Adjustment of thickness of a film with (111) faces to reach the required mean nearest-neighbour distance of Ni3Pt (Cu3Au type)

The task was to find the thickness of a film with (111) faces at which the mean nearest-neighbour distance of Ni3Pt (Cu3Au type) reached 2.544 Å, within 0.002 Å. This was determined with PET-OMat-S calculations in UPET. Only the settings 4.2, 6.3, 8.4 and 10.6 Å were available for runs.

The starting point was 6.3 Å. The result was 2.537 Å. Too low. A further run at 8.4 Å was made to establish the direction and returned 2.540 Å.

Moving further in the same direction, a run at 10.6 Å yielded 2.545 Å. The result met the target of 2.544 Å within the tolerance, so no further runs were made.

All runs from the steps above were collected in the table below, earliest first.

```
thickness (Å)  mean nearest-neighbour distance (Å)
6.3                                          2.537
8.4                                          2.540
10.6                                         2.545
```